Target shear modulus search across crystals that contain gallium

Goal: find which of 11 crystals that contain gallium has a shear modulus of 75.5 GPa, within 2.0 GPa. We calculate the shear modulus one candidate at a time with SevenNet-l3i5 in SevenNet.

Earlier calculations supply the volume per atom of the candidates. They appear in the following table.

```
candidate          volume per atom (Å³)
GaSbO4 (P3_121)                   16.38
VGaO4 (Cmmm)                      10.29
GaP (rock salt)                   16.61
AlGaPbO4 (Cc)                     15.26
Ga4Sb2AsP (P1)                    25.64
AlGa2Sb3 (I-4m2)                  29.75
Sc2GaInSe6 (R3)                   25.15
Ga2CO (R3m)                       12.82
GaIn5SbAs4P (Cm)                  29.16
Ga6Sb3As2P (P31m)                 26.00
AlGa4SbAsP3 (Cm)                  22.93
```

Within crystals that contain gallium, earlier results show that a larger volume per atom mostly means a lower shear modulus. The search relies on this rule for these crystals only. The calculation for Ga2CO, our first pick, gives 58.1 GPa. We need a higher value and turn to VGaO4, with a smaller volume per atom of 10.29 Å³. It returns 76.1 GPa. The result meets the target of 75.5 GPa, so this crystal is the answer.